Finding the strain along [001] under uniaxial stress that gives BiO2 (P4_2/mnm) a set volume per atom

The strain along [001] under uniaxial stress is sought at which the volume per atom of BiO2 (P4_2/mnm) comes to 15.45 Å³ (tolerance 0.01 Å³). Method: PBEsol in VASP. Runs can be made at 0, +1.2, +2.4 and +3.6 % only.

Start at +1.2 %, which gives 15.39 Å³.
So far the value is too low, and stretching a crystal usually gives it more volume. This points to +3.6 %, giving 15.45 Å³.
The result is close enough to 15.45 Å³, so the search is complete after two runs.